### A prescribed lattice parameter c for Sc3InB (Pm-3m) and the share of In replaced by Sn required to reach it

For Sc3InB (Pm-3m), the share of In replaced by Sn is sought at which the lattice parameter c amounts to 8.094 Å, with a tolerance of 0.004 Å. Calculations with PW91 in SIESTA serve to find it. The settings open to calculation are restricted to 0, 33.3, 66.7 and 100 %.

A value of 8.072 Å results from the first run, at 66.7 %. This falls short of the target, but one run alone does not reveal how the value responds to the setting. A second run at 0 % gives 8.104 Å. A straight line through the last two runs reaches the target at about 21 %. The nearest available setting is 33.3 %, which gives 8.086 Å. Although the results for the neighbouring settings 0 % and 33.3 % lie on either side of the target of 8.094 Å, both fall outside the tolerance. The best available result is therefore that for 33.3 %, namely 8.086 Å. If the result is assumed to vary linearly between 0 % and 33.3 %, the target corresponds to about 19 %.